# Matching a required shear modulus within crystals that contain manganese

The task is to find, among 12 crystals that contain manganese, one whose shear modulus equals 132.0 GPa within 4.0 GPa. Each candidate is calculated in turn with MACE at the MACE-MPA-0 level.

The mean nearest-neighbour distance of each candidate is known from earlier calculations and is listed in the following table.

```
candidate    structure  mean nearest-neighbour distance (Å)
Mg5MnTe4Se2         Cm                               2.6601
Mn3B              Cmcm                               2.0938
Mn3Cu3Sn2        P-3m1                               2.6358
Mn2Fe3Ni7         Pmmm                               2.5123
MnFe3N          P4/mmm                               2.0270
BaSrTiMnO6        Pmmm                               2.1333
MnIrGe2         P6/mmm                               2.5243
Mn2ZnAl         P4/mmm                               2.6145
Mn3Co4WP4           Pm                               2.2514
Li2MnSnS4        I-42m                               2.4243
Cs4MnCoS4         I222                               2.7798
MnPb2S3           C2/m                               2.8165
```

The choice is guided by earlier results for crystals that contain manganese, in which the shear modulus is mostly lower where the mean nearest-neighbour distance is larger.

A first calculation is made for MnPb2S3, giving 18.3 GPa.

Since the result is too low, a smaller mean nearest-neighbour distance is required. The candidate Mn3B (2.0938 Å) gives 131.4 GPa.

This is the crystal that was sought, and the search ends after two runs.